# The biaxial strain in the (001) plane at which MgMn2Se3 (Cmcm) reaches a desired mean nearest-neighbour distance

We look for the biaxial strain in the (001) plane that brings the mean nearest-neighbour distance of MgMn2Se3 (Cmcm) to 2.7125 Å, within 0.0030 Å, using PBE calculations in GPAW 26.7.0. Each candidate setting must come from this list: -1.5, 0, +1.5 and +3 %.

The search opens at 0 % with a result of 2.6961 Å. The current value is too low. It is known that stretching a crystal usually moves its atoms apart, so the search shifts to +3 % and finds 2.7329 Å. A linear estimate places the target around +1.3 %. We take the nearest setting, +1.5 %, and obtain 2.7143 Å. The value falls inside the tolerance around the target, which ends the search after three runs.